Goal: find the biaxial strain in the (001) plane at which the mean nearest-neighbour distance of Li2AlNiO4 (C2/m) is 1.930 Å, give or take 0.001 Å. The calculations are done with PBEsol in Quantum ESPRESSO 7.5. The available settings are -1.5, -0.75, 0, +0.75 and +1.5 %, and no others can be run.

Starting at 0 %, we get 1.938 Å. That is too high, and from one run we cannot tell which way to go, so the second run is at -0.75 %. It gives 1.942 Å. From a straight line through the last two points, the target should be at roughly +1.50 %. At +1.5 %, the nearest setting, we get 1.924 Å. A linear estimate from the last two runs gives about +0.75 %. The nearest setting we can use is +0.75 %, and it gives 1.930 Å. The target of 1.930 Å is met within the tolerance, and the search ends here.